At which biaxial strain in the (110) plane does the density of BaF2 (fluorite) reach 4.957 g/cm³, within 0.008 g/cm³? This is answered with PBE calculations in SIESTA 5.4.2. The available settings are limited to -3, -2, -1 and 0 %.

First run, at 0 %: 4.792 g/cm³. The last result was too low. Given that stretching a crystal usually lowers its density, −2 % is chosen next. It yields 4.900 g/cm³. From a straight line through the two latest results, the target is expected near −3.1 %. At −3 %, the nearest setting available, the result is 4.955 g/cm³. The result lies within tolerance. Total: three runs.